## What number of layers brings Ge2SeS (Pmc2_1) to the wanted minimum direct gap

Problem: find the number of layers for which the minimum direct gap of Ge2SeS (Pmc2_1) is 1.549 eV, within 0.020 eV. Method: calculations with HSE06@PBE, carried out in GPAW. Before these calculations, the structures had been relaxed with rVV10. Keep in mind that the crystal can be computed at 1, 2, 3 and 4 layers only.

A first run is made at 3 layers, and it gives 1.710 eV. Since the result is too high and one point alone does not give a direction, a second run follows at 1 layer. The result is 2.032 eV.

The last step went the wrong way, so the next run is at 4 layers, on the other side. It gives 1.551 eV. The search is therefore complete after three runs, with the result within the tolerance.